Data on Zn5TeSeS3 (Imm2): mean nearest-neighbour distance versus biaxial strain in the (001) plane

The search described below seeks the biaxial strain in the (001) plane at which Zn5TeSeS3 (Imm2) has a mean nearest-neighbour distance of 2.371 Å, within 0.001 Å, with every run done with WC in SIESTA. Runs are available at -1.5, -1, -0.5 and 0 % and at no other settings, which means the setting in question can only be one of these.

The initial run is made at 0 % and gives 2.377 Å. It is known that stretching a crystal usually moves its atoms apart. With the current value too high, this pointed the search toward -1 %, and the run there gave 2.371 Å. Since the value is within the tolerance, the search ends at this run, having used two runs in total.